At which share of Se replaced by S does the band gap of CsYHgSe3 (Cmcm) reach 2.46 eV, within 0.03 eV? Calculations with r2SCAN in VASP 6.6.1 answer this. Only the values 0, 16.7, 50, 83.3 and 100 % can be sampled in the calculations.

At 50 %, the first run gives 2.03 eV. This is too low. One run does not show which way to go, so a second run is made at 0 %. It gives 1.84 eV.

The last step went the wrong way. The next run is at 83.3 %, on the other side, and gives 2.26 eV. The last change helped but fell short. At 100 %, further along, the result is 2.44 eV. This value is close enough to the target. The search is complete after four runs.